Using PET-OMat-S in UPET, we calculate the volume per atom of 10 crystals with the half-Heusler structure one at a time until one lies within 1.0 Å³ of 13.8 Å³. For guidance we use the mean atomic mass, which is known for all candidates:

```
candidate  mean atomic mass (u)
VCoSi                      46.0
MoSO                       48.0
BaSrGe                     99.2
BaSrSn                    114.6
NbFeBi                    119.2
GaAgSi                     68.6
AlCuAg                     66.1
BaSrSi                     84.3
CeCuBi                    137.5
HfCoSi                     88.5
```

Earlier results for crystals with the half-Heusler structure suggest a rule. Those with a higher mean atomic mass mostly show a larger volume per atom, and this steers the choice.

For NbFeBi, the first candidate, the calculation gives 18.8 Å³.

Since the value is above the target, the next choice is BaSrSn, whose mean atomic mass is lower at 114.6 u. The result is 46.8 Å³.

The result for BaSrSn moved away from the target, against the rule of thumb. The mean atomic mass is therefore not all that counts, and the search goes on. Since the value is above the target, the next choice is VCoSi, whose mean atomic mass is lower at 46.0 u. The result is 13.3 Å³.

This crystal is the one that was looked for, and the search ends.